The target is a density of 6.288 g/cm³ for BaSr2Sn3O6 (C2), within 0.020 g/cm³. The corresponding biaxial strain in the (001) plane is located by a sequence of r2SCAN calculations in the unnamed plane-wave code. Within the present scheme, calculations are possible exclusively at -3.6, -2.4, -1.2 and 0 %.

Starting at 0 %, the calculation returns 5.978 g/cm³. The current value is too low. It is known that stretching a crystal usually lowers its density. The search therefore moves to -2.4 %, which yields 6.192 g/cm³. A straight line through the last two runs reaches the target at about -3.5 %. The nearest available setting, -3.6 %, gives 6.301 g/cm³. The target, 6.288 g/cm³, is thus reached within the tolerance after three runs.